## Finding the pressure at which AlFePtRh (Pmmm) reaches a target mean nearest-neighbour distance

In this section I look for the pressure that brings the mean nearest-neighbour distance of AlFePtRh (Pmmm) to 2.6499 Å, within 0.0010 Å, with calculations done in SIESTA at the optB88-vdW level. Only the settings 0, 1.5, 3 and 4.5 GPa were available for the runs.

A first run was made at 0 GPa and gave 2.6586 Å. It is known that pressure usually brings the atoms closer together. As the current value was too high, this pointed towards 1.5 GPa, and that run returned 2.6504 Å. Since this result lies within the tolerance, the search was complete after two runs.